Biaxial strain in the (010) plane at which W2MoO9 (Cmmm) attains the wanted minimum direct gap

For W2MoO9 (Cmmm), the biaxial strain in the (010) plane giving a minimum direct gap of 0.988 eV within 0.004 eV is located with PBE calculations in GPAW 26.7.0. Calculations can be carried out only at -1, 0, +1 and +2 %.

The calculation at +1 % yields 0.945 eV.

Too low. A second run at +2 % is needed to establish the direction and gives 0.904 eV.

The linear estimate based on the last two runs is 0.0 %. Taking the nearest available setting, 0 %, yields 0.974 eV.

The last step went the right way but not far enough, so -1 % is tried next. It gives 0.990 eV.

Since the target is reached within the tolerance, the search is complete.

Interpolating between the runs, a value of exactly 0.988 eV is expected at about -0.88 %.